### Finding the biaxial strain in the (001) plane at which PdPt3Si2Ge2 (Pm) reaches a set strain normal to the plane

This search looks for the biaxial strain in the (001) plane at which the strain normal to the plane of PdPt3Si2Ge2 (Pm) equals 1.34 % within 0.30 %. Each run is a PBE calculation in GPAW 26.7.0. Only the following settings can be used for a run: -2.4, -1.2, +1.2 and +2.4 %.

The first run, at -2.4 %, gives 2.69 %. The value so far is too high. Since a crystal that is stretched in a plane usually gets thinner across it, I moved to -1.2 %, which gave 1.27 %. The value is within the tolerance, which completes the search in two runs.